Calculations with PBE in VASP 6.6.1 are used, one candidate at a time, to find which of 12 crystals of space group P2/c reaches a density of 6.0 g/cm³, allowing 0.2 g/cm³.

For each candidate, the table gives the mean atomic mass, which is known in advance.

```
candidate  mean atomic mass (u)
TiVSi4                     35.2
ZrWO4                      56.5
ZnSeO4                     34.7
GeSn                       95.7
YTaO4                      55.6
LaTaO4                     64.0
LaNbO4                     49.3
TaInO4                     60.0
NbInO4                     45.3
LuTaO4                     70.0
HfWO4                      71.1
TiWO4                      49.3
```

For crystals of space group P2/c, earlier calculations indicate that where the mean atomic mass is higher, the density is mostly higher as well. This trend steers the search.

Starting with ZnSeO4, the calculation gives 5.4 g/cm³. As the result is too low, the search moves to a higher mean atomic mass and takes NbInO4 (45.3 u), which comes out at 6.0 g/cm³. With this the result falls inside the tolerance, which identifies the crystal that was looked for.